Question: which strain along [0001] under uniaxial stress gives Ac4LiHgGe2 (R-3m) a density of 8.347 g/cm³, to within 0.006 g/cm³? Runs with the unnamed plane-wave code at the r2SCAN level settle it. No setting other than 0, +1, +2 and +3 % can be run.

At 0 %, the starting value is 8.435 g/cm³. The current value is too high. Stretching a crystal usually lowers its density, so +1 % is the next choice, and it gives 8.398 g/cm³.

A straight line through the last two runs reaches the target near +2.4 %. The nearest available setting, +2 %, gives 8.365 g/cm³. A linear estimate from the last two runs puts the target at about +2.5 %, so we run the closest setting, +3 %, and get 8.336 g/cm³. Between the neighbouring settings +2 % and +3 % the result passes 8.347 g/cm³, but neither lies within tolerance. The best available is +3 %, giving 8.336 g/cm³. A linear estimate places the target at about +2.6 %.